Selecting from films that contain tungsten by density of states near the Fermi level

Which of 11 films that contain tungsten has a density of states near the Fermi level of 0.9 states/eV per atom, within 0.1 states/eV per atom? To answer this, we calculate the density of states near the Fermi level with PBEsol in VASP 6.6.1, one candidate at a time.

We begin with what is already known. Earlier calculations provide the mean nearest-neighbour distance for every candidate, and these values are collected here.

| candidate | crystal structure | film | mean nearest-neighbour distance (Å) |
|---|---|---|---|
| WO2(100) | rutile | 7.4 Å | 1.94 |
| NbW2Mo(010) | Cmm2 | 6.7 Å | 2.70 |
| NiPtW(010) | Imm2 | 9.4 Å | 2.58 |
| Ta2W(100) | Fmmm | 9.7 Å | 2.66 |
| WSi2(110) | I4/mmm | 4.5 Å | 2.53 |
| CoW2(110) | – | 13 Å, Co at the surface | 2.52 |
| Ta2WMoSi8(010) | Cmm2 | 12.0 Å | 2.54 |
| NbWSi2Ge2(100) | – | 8 Å, Ge at the surface | 2.61 |
| W6C5(110) | C2/m | 13.1 Å | 2.07 |
| Ta2WN3(10-10) | – | 9 Å, N at the surface | 2.01 |
| Nb3Pt2W3Si6Ge4(100) | – | 12 Å, Pt at the surface | 2.63 |

Since earlier results for films that contain tungsten show that a larger mean nearest-neighbour distance mostly goes with a higher density of states near the Fermi level, we can use the mean nearest-neighbour distance to guide the choice.

The search starts with NbWSi2Ge2(100), which gives 0.6 states/eV per atom.

That is too low, so the next candidate should have a larger mean nearest-neighbour distance: NbW2Mo(010), at 2.70 Å. It gives 1.0 states/eV per atom.

Since the result lies within the tolerance of the target, this is the crystal we were searching for.